Searching among crystals of space group P1 for a wanted mean nearest-neighbour distance

We want to find, among 16 crystals of space group P1, a crystal with a mean nearest-neighbour distance of 2.55 Å, allowing 0.03 Å either way. The mean nearest-neighbour distance is calculated for one candidate after another with PBEsol in VASP. The table below gives the mean atomic mass of each candidate, which we know beforehand.

| candidate | mean atomic mass (u) |
|---|---|
| AlGa2InSb3P | 84.7 |
| AlGa3InBP6 | 45.6 |
| TaNb2W3 | 153.0 |
| Na3LiB4O8 | 15.4 |
| GeSnSe3S | 76.7 |
| Cu4SiGeS6 | 45.6 |
| ScGa4In3N8 | 48.8 |
| La3Y3TaNbO14 | 53.7 |
| Cd4Si3GeAs4P4 | 64.4 |
| Hg4TeSeS2 | 134.1 |
| AlGaInSb3 | 96.1 |
| HfSnSe2S2 | 86.5 |
| Mg4Te2SeS | 57.9 |
| HfTiV2O8 | 38.0 |
| ZnHg2PbTe4 | 148.0 |
| Rb2ZnCdH4I6O2 | 71.6 |

When we look at earlier results for crystals of space group P1, a higher mean atomic mass tends to go with a larger mean nearest-neighbour distance. That gives us a sensible way to choose.

The first candidate is HfTiV2O8, and its mean nearest-neighbour distance comes out as 1.88 Å.

Since the value falls short, we look for a higher mean atomic mass. Hg4TeSeS2 has 134.1 u, and its result is 2.60 Å.

To bring the value down toward the target, we try AlGaInSb3, with a lower mean atomic mass of 96.1 u. The result is 2.69 Å.

The rule of thumb did not hold for AlGaInSb3, whose result moved away from the target. Other things besides the mean atomic mass play a role, so the search goes on. We are above the target, so we go to GeSnSe3S, whose mean atomic mass of 76.7 u is lower. This gives 2.33 Å.

If the mean atomic mass and the result were linked by a straight line, the target would sit at about 88.6 u. We choose HfSnSe2S2, whose mean atomic mass of 86.5 u is closest, and get 2.59 Å.

From a linear estimate through the last two points, the target lay near a mean atomic mass of 85.0 u. The nearest candidate left was AlGa2InSb3P, with 84.7 u. Its result was 2.54 Å.

This lies within the tolerance, so the search ends with this crystal.